Take KBr (CsCl type). We change its pressure until the mean nearest-neighbour distance is 3.3380 Å, within 0.0100 Å. The calculations are PET-MAD-S 1.6, done in UPET 0.3.1. Nothing between the listed points is computed. The available settings are 0, 2, 4 and 8 GPa.

The first run is at 0 GPa. It gives 3.4508 Å.

Right now we are too high. From physics, pressure usually brings the atoms closer together. So the next run should use 4 GPa. That run gives 3.2689 Å.

Draw a straight line through the last two runs. It hits the target at about 2.5 GPa. The nearest setting we can use is 2 GPa, and it gives 3.3415 Å.

That is close enough to the target. The search took three runs.